The task was to find, by calculation with PET-OMat-S in UPET 0.3.1, the biaxial strain in the (10-10) plane at which Al3Ga2SbAs4 (R3m) has a mean nearest-neighbour distance of 2.5282 Å within 0.0020 Å. I should say that runs are possible at 0, +1.2, +2.4 and +3.6 % and at nothing in between.

Starting at 0 %, the result was 2.5024 Å. Up to now the value is too low. It is known that stretching a crystal usually moves its atoms apart. Following that, the search moves on to +2.4 %, where the result is 2.5291 Å.

This result is close enough to 2.5282 Å, so no further runs are needed. The search took two runs in total. Interpolating between the runs, exactly 2.5282 Å would be reached at about +2.32 %.